Adjustment of biaxial strain in the (10-10) plane to reach a target mean nearest-neighbour distance in ScAl2InN4 (P3m1)

Calculations with SevenNet-l3i5 in SevenNet 0.13.0 are used to find the biaxial strain in the (10-10) plane at which the mean nearest-neighbour distance of ScAl2InN4 (P3m1) comes to 1.976 Å, to within 0.001 Å. Calculations are available only at -1, 0, +1 and +2 %.

A first calculation at 0 % yields 1.970 Å.
The value obtained so far is too low. Since stretching a crystal usually moves its atoms apart, the next setting is +1 %, which gives 1.976 Å.
This is within the tolerance of the target, and the search ends here.